Let's find which strain along [010] under uniaxial stress brings the band gap of TaNb2VO10 (Pm) to 1.493 eV, within 0.010 eV. The calculations use PBE in GPAW 26.7.0. The set of possible runs is limited to -2.4, -1.2, 0, +1.2 and +2.4 %.

So first we try 0 %. That gives 1.466 eV.
We're below the target, and from one run we can't see which way to go. The next run, at +1.2 %, gives 1.415 eV.
Wrong direction. So we switch to the other side and try −1.2 %, which gives 1.528 eV.
The search ends without a match. Settings −1.2 % and 0 % are neighbours, and the target of 1.493 eV lies between their results, but neither result is within the tolerance. The closer of the two is 0 %, at 1.466 eV. Drawing a straight line between the two results, the target would be reached at about −0.5 %.